The question in this part is which of 11 films with (010) faces has an electron affinity of 3.401 eV, within 0.040 eV, where the electron affinity is calculated for one candidate at a time with PBE0@PBE in GPAW. All calculations were done on structures that had previously been relaxed with PBEsol.

From earlier calculations, the band gap is available for every candidate, as shown in the following table.

```
candidate	crystal structure	film	band gap (eV)
Ga5InAs6(010)	Cm	12.2 Å	2.1
SnS(010)	Pnma	4.0 Å	2.5
SiGe(010)	Cm	7.9 Å, H-capped	2.5
BiSbTe2S(010)	Pm	14.7 Å	1.5
Ga2Se3(010)	Cc	17.5 Å	2.9
MgZn2CdTe4(010)	Cm	8.8 Å	3.3
AlGa2AsP2(010)	Imm2	3.9 Å	3.4
TaAlO4(010)	Pbcn	11.3 Å	6.0
Zn2SeS(010)	Cm	5.8 Å	4.3
Al2In2As3P(010)	Cm	8.2 Å	2.5
GaInN2(010)	Pmc2_1	5.8 Å	2.5
```

Earlier results for films with (010) faces show that those with a larger band gap mostly have a smaller electron affinity, and this trend was used to guide the choice of candidates.

The first candidate is MgZn2CdTe4(010), whose electron affinity comes out as 2.895 eV. The value is below the target, so the search moves to a candidate with a smaller band gap. This is Ga5InAs6(010), whose band gap is 2.1 eV, and it gives 3.502 eV. As this is too high, a crystal with a larger band gap was needed, so SnS(010) (band gap of 2.5 eV) came next and gave 3.409 eV. That is within the tolerance, which identifies this crystal as the one being searched for.